The target is a mean nearest-neighbour distance of 2.4432 Å for TaNb2VS8 (single layer), within 0.0010 Å. The corresponding biaxial strain in its plane is located by a sequence of CHGNet 0.3.0 calculations in the chgnet package. The set of settings at which runs are possible is limited to -2.4, -1.2, 0, +1.2 and +2.4 %.

The initial run is made at 0 % and yields 2.4356 Å. The current value is too low. It is known that stretching a crystal usually moves its atoms apart. The search therefore moves to +1.2 %, which yields 2.4429 Å. The result is within the tolerance, so the search is complete after two runs.